Matching a given volume per atom among crystals that contain barium

Calculations with PBEsol in GPAW are used to identify, among 9 crystals that contain barium, a crystal with a volume per atom of 24.4 Å³, within 2.0 Å³. Candidates are taken one at a time. The following table gives the known mean atomic mass of every candidate.

```
candidate,mean atomic mass (u)
BaLiP (P-6m2),58.4
RbBa3 (P6_3/mmc),124.4
BaSiF6 (R-3m),34.9
CsBaI3 (cubic perovskite),130.2
Ba2VFeO6 (Pmm2),47.7
BaSrAs2O6 (Cm),47.1
BaCaRu2O6 (I-42m),47.6
Ba2PCl (R-3m),85.3
BaAg2S2 (P-3m1),83.4
```

For crystals that contain barium, a higher mean atomic mass has in earlier results usually been accompanied by a larger volume per atom. The next candidate was selected accordingly.

The first candidate is BaCaRu2O6, with a calculated volume per atom of 12.0 Å³. To raise the result, a candidate with a higher mean atomic mass is selected: BaLiP (58.4 u), giving 24.7 Å³. The search concludes with BaLiP, whose value of 24.7 Å³ meets the target after two runs.